In this part we want to find the biaxial strain in the (0001) plane at which the density of Fe2O3 (R-3c) reaches 5.18 g/cm³, within 0.01 g/cm³. To answer this we ran calculations with r2SCAN in VASP. The runs were limited to 0, +1.5, +3 and +4.5 %, so no other settings were available to us.

We started at 0 % and got 5.27 g/cm³.

Since stretching a crystal usually lowers its density and our value was too high, it made sense to try +3 % next. That run gave 5.11 g/cm³.

A straight line through the last two runs reaches the target at about +1.7 %. The nearest setting we can use is +1.5 %, and it gives 5.18 g/cm³.

That is within the tolerance, so the search stops here.